### Volume per atom across crystals that contain iodine and the search for a target value

Which of these 9 crystals that contain iodine has a volume per atom of 35.52 Å³, within 0.40 Å³? To find out, I calculate the volume per atom for one candidate at a time with PBE+D3(BJ) in VASP. For every candidate the mean atomic mass is already available, as shown in the following table.

```json
[
  {"candidate": "As2SeSI2", "structure": "Pmn2_1", "mean atomic mass (u)": 85.8},
  {"candidate": "LaSbI2N2", "structure": "Pmm2", "mean atomic mass (u)": 90.4},
  {"candidate": "InCuI4", "structure": "R-3m", "mean atomic mass (u)": 114.3},
  {"candidate": "BiSbI6", "structure": "R-3", "mean atomic mass (u)": 136.5},
  {"candidate": "AgI", "structure": "zinc blende", "mean atomic mass (u)": 117.4},
  {"candidate": "Ti5AlI2", "structure": "I4/mmm", "mean atomic mass (u)": 65.0},
  {"candidate": "Li4I3Cl", "structure": "P3m1", "mean atomic mass (u)": 55.5},
  {"candidate": "CdI2", "structure": "R3m", "mean atomic mass (u)": 122.1},
  {"candidate": "Be4I5Br3", "structure": "P1", "mean atomic mass (u)": 75.9}
]
```

The choice was guided by earlier results for crystals that contain iodine, where those with a higher mean atomic mass mostly had a larger volume per atom.

The first calculation, for BiSbI6, gave 41.27 Å³.

The value is too high, so the next choice was InCuI4, whose mean atomic mass is lower at 114.3 u. It came out at 31.54 Å³.

From the two latest results, a straight line suggests a mean atomic mass of roughly 123.4 u. Among the remaining candidates, CdI2 is closest with 122.1 u. Its result was 35.46 Å³.

That matches the target of 35.52 Å³ within the tolerance, so this is the crystal I was looking for. It took three runs to find it.